At which biaxial strain in the (001) plane does the in-plane stress of Hf2Ge (I4/mcm) come to -4.20 GPa, within 0.70 GPa? We find out with r2SCAN in the unnamed plane-wave code. We restrict the search to the settings we can compute, which are -2.4, -1.2, +1.2 and +2.4 %.

Run one uses +1.2 % and yields 3.60 GPa. Physics points the way here: more stretching needs more tensile stress. With the value too high, we pick -1.2 %. The result is -3.90 GPa. This lies within the tolerance of the target, so the search ends.